Screening of crystals that contain nitrogen by effective electron mass

Among 14 crystals that contain nitrogen, a crystal with an effective electron mass of 0.42 mₑ, to within 0.01 mₑ, was sought. Candidates were calculated one after another with LDA, using SIESTA. Before these calculations, the structures were relaxed with PBEsol. Earlier calculations had already provided the band gap for each candidate, as shown below.

```
candidate    structure  band gap (eV)
ScAl5In2N8        P2/m           2.05
Si3N4           P6_3/m           3.99
Sc3In5N8          P222           1.26
Al2GaIn2N5        Imm2           1.19
LiH2N              I-4           3.14
SiGe3N4O2           P1           3.28
Sc2BN3          P6_3mc           2.35
Al3Ga3In2N8         Pm           1.61
YSc2InN4         I-4m2           0.61
Si5CN8             I-4           2.14
YAlN2             P3m1           1.87
Sc3In5N8           P-4           1.55
Zn2GeSnN4           Pc           1.04
Y4GaN5            R-3m           0.43
```

In earlier results for crystals that contain nitrogen, crystals whose band gap was larger mostly also had a larger effective electron mass. Candidates were chosen with this in mind. The first candidate was Al3Ga3In2N8, whose effective electron mass came out as 0.19 mₑ. As the value fell short of the target, the next candidate was LiH2N, whose band gap was larger at 3.14 eV. The result was 0.54 mₑ. A linear estimate based on the last two results gave a band gap of about 2.62 eV. The candidate Sc2BN3, with 2.35 eV, was closest and resulted in 0.42 mₑ. This result identified the crystal that had been sought, after three runs.